The task is to find which of 11 crystals that contain scandium has an elastic constant C12 of 130 GPa, to within 4 GPa. Calculations with PBEsol in Quantum ESPRESSO give the elastic constant C12 of one candidate at a time. Earlier calculations supply the mean nearest-neighbour distance for all candidates, and the table below lists them.

| candidate | structure | mean nearest-neighbour distance (Å) |
|---|---|---|
| ScGaO3 | R32 | 1.99 |
| ScNiBi | half-Heusler | 2.67 |
| ScInO3 | P6_3/mmc | 2.08 |
| ScAl | CsCl type | 2.89 |
| YScN2 | I4_1/amd | 2.27 |
| ScInPd2 | Heusler | 2.80 |
| YScAl2N4 | R3m | 2.16 |
| YSc2N3 | P-3m1 | 2.28 |
| Y2ScAlO6 | R-3 | 1.98 |
| Sr2ScTaO6 | P4/mmm | 2.13 |
| YScN2 | R3m | 2.13 |

Earlier results for crystals that contain scandium show that those with a larger mean nearest-neighbour distance mostly have a lower elastic constant C12, and this guides the choice of the next candidate.

The search starts with ScInO3, whose elastic constant C12 comes out at 173 GPa. That is too high, so the next candidate has a larger mean nearest-neighbour distance: YSc2N3, at 2.28 Å. It gives 100 GPa. The linear estimate from the two latest results points to a mean nearest-neighbour distance near 2.20 Å. The closest remaining candidate is YScAl2N4, at 2.16 Å, which yields 132 GPa. This crystal is the one the search looks for, so the search ends.